**A screen of crystals of three elements for a given maximum zone-centre phonon frequency without LO shift**

We look for a maximum zone-centre phonon frequency without LO shift of 401.9 cm⁻¹, within 20.0 cm⁻¹, among 12 crystals of three elements. Each candidate is calculated separately. The method is PBE+D3(BJ), the program VASP. Each candidate's mean atomic mass is known in advance. It is listed below.

```
candidate        mean atomic mass (u)
GeSeS (P-3m1)                   61.22
GeSeS (P2_1/m)                  61.22
CuSnO2 (I4mm)                   53.56
ScAgCl4 (P2/m)                  49.10
AlBN2 (P-6m2)                   16.45
SiAsCl (Ima2)                   46.15
TiPBr (P3m1)                    52.91
HfSiSe (P4/nmm)                 95.18
Sb4Te3S3 (C2/m)                 96.60
SrSnO2 (P4mm)                   59.58
AlBP2 (P-6m2)                   24.93
TaAsCl8 (P2)                    53.95
```

Among crystals of three elements, a higher mean atomic mass mostly goes with a lower maximum zone-centre phonon frequency without LO shift. Earlier results show this. It guides our choice.

We start with GeSeS (P-3m1). The result is 374.0 cm⁻¹. This lies below the target. So we move to a lower mean atomic mass. SrSnO2 has 59.58 u and gives 361.7 cm⁻¹. Against the rule of thumb, SrSnO2 takes us away from the target. The mean atomic mass is not the only factor. The search continues. To raise the result, the next candidate has a lower mean atomic mass: TaAsCl8 at 53.95 u, yielding 390.8 cm⁻¹. This is the crystal we want. It took three runs to find it.